Finding the biaxial strain in the (111) plane at which TiC (rock salt) reaches a given mean nearest-neighbour distance

To find the biaxial strain in the (111) plane that gives TiC (rock salt) a mean nearest-neighbour distance of 2.178 Å within 0.002 Å, I ran PET-OMat-S calculations in UPET. Runs are possible only at 0, +1, +2 and +3 %.

Run one, at 0 %: 2.169 Å. The value so far is too low. Since stretching a crystal usually moves its atoms apart, the next run was +1 %, which gave 2.179 Å.

This meets the target of 2.178 Å within the tolerance, and the search stops after two runs. Interpolated between the runs, the value 2.178 Å falls at about +0.90 %.